Which of the films with (010) faces has the wanted electron affinity

Which of 11 films with (010) faces has an electron affinity of 3.6 eV, within 0.1 eV? The electron affinity is calculated for one candidate at a time, with PBE in GPAW.

We start from earlier calculations. They give the following band gap for the candidates.

```
candidate	crystal structure	film	band gap (eV)
GaAlSb2(010)	Pmc2_1	7.6 Å	0.7
GeSe2(010)	Fdd2	10.1 Å	1.0
ZrHf3O8(010)	Immm	6.9 Å	3.9
Al4As3F3(010)	Cm	7.9 Å	1.9
BiSb3Te4Se2(010)	Cm	8.4 Å	1.0
Zr2SnO6(010)	–	8 Å, Sn at the surface	1.7
Al3SbAsP(010)	Imm2	4.1 Å	1.4
Ga2Se3(010)	Cc	12.0 Å	1.3
ZnHg2Te3(010)	Imm2	20.6 Å	0.4
Al4SbAsP2(010)	Cm	8.1 Å	1.1
SiGe3Sn2(010)	Cm	4.3 Å, H-capped	1.7
```

A rule from earlier results applies to films with (010) faces. Those with a larger band gap mostly have a smaller electron affinity. So the band gap guides the choice.

The first candidate is BiSb3Te4Se2(010). Its electron affinity comes out at 4.1 eV.

The value is above the target. Next is Al4As3F3(010), with a larger band gap of 1.9 eV. It gives 3.8 eV.

Too high. We move to a larger band gap and pick ZrHf3O8(010) (3.9 eV). The result is 3.6 eV.

With 3.6 eV, ZrHf3O8(010) meets the target. In total, three runs were made.